**Search over share of B replaced by C for a target lattice parameter c of ThTiB4 (Cmmm)**

For ThTiB4 (Cmmm), the share of B replaced by C is sought at which the lattice parameter c equals 3.7341 Å to within 0.0040 Å. The runs were made in the unnamed code with r2SCAN. Only the settings 0, 3.12, 6.25 and 12.5 % are available for the runs.

A first run was made at 6.25 %, giving 3.7264 Å. A second run at 0 % was needed, because the value was too low and one run alone gives no direction. It yielded 3.7133 Å. A linear estimate from the last two runs places the target near 9.9 %. The closest available setting is 12.5 %, where 3.7472 Å was obtained. With 6.25 %, the closest result of 3.7264 Å is obtained, but it is not within the tolerance. The target of 3.7341 Å is enclosed by the results for the neighbouring settings 6.25 % and 12.5 %. If a straight line is drawn between these two results, the target is reached at about 8.6 %.